## Biaxial strain in the (001) plane required for a given density of Bi2SeO2 (I4/mmm)

The aim is to find the biaxial strain in the (001) plane at which Bi2SeO2 (I4/mmm) has a density of 9.266 g/cm³, within 0.010 g/cm³. The density is calculated with PBE+D4 in CP2K. Runs are possible only at the following settings: 0, +0.75, +1.5 and +2.25 %.

The search starts at 0 %, which gives 9.448 g/cm³. With the result too high, the search turns to the side indicated by physics: stretching a crystal usually lowers its density. Accordingly, +1.5 % is run next and returns 9.271 g/cm³. The result matches 9.266 g/cm³ within the tolerance. The search ends here.